Screening of crystals that contain selenium for a prescribed minimum direct gap

The search covers 10 crystals that contain selenium, with a target minimum direct gap of 0.846 eV and a tolerance of 0.030 eV. Calculations are made with rev-vdW-DF2 in VASP, one candidate at a time.

The volume per atom of each candidate is known from earlier calculations and is listed below.

| candidate | structure | volume per atom (Å³) |
|---|---|---|
| WMoSe4 | C2/m | 20.56 |
| Ge2SnTe2Se | P3m1 | 27.60 |
| WMo2Se2S4 | P3m1 | 18.70 |
| PtSnSe2S2 | Pm | 22.00 |
| MnPSe3 | R-3 | 22.55 |
| PdPtSe2S2 | P2_1 | 20.98 |
| Sb4Te4SeS | Cm | 30.11 |
| HfPtSe2S2 | P3m1 | 21.79 |
| WMoSeS3 | P3m1 | 18.54 |
| Mo2TeSe2S | P3m1 | 20.84 |

Among crystals that contain selenium, a larger volume per atom has mostly been found together with a smaller minimum direct gap in earlier calculations, and the search is guided accordingly.

1. First, WMoSeS3 is calculated. Its minimum direct gap is 1.585 eV.
2. The result is too high. Ge2SnTe2Se, whose volume per atom is larger at 27.60 Å³, follows and gives 0.488 eV.
3. Too low. A smaller volume per atom is chosen next, that of MnPSe3 (22.55 Å³), which yields 0.897 eV.

The search was ended without a match. From the results obtained and the rule applied in the search, the wanted crystal is expected to have a volume per atom between 22.55 Å³ and 27.60 Å³, but none of the untried candidates falls in this range. The closest value was found for MnPSe3, at 0.897 eV.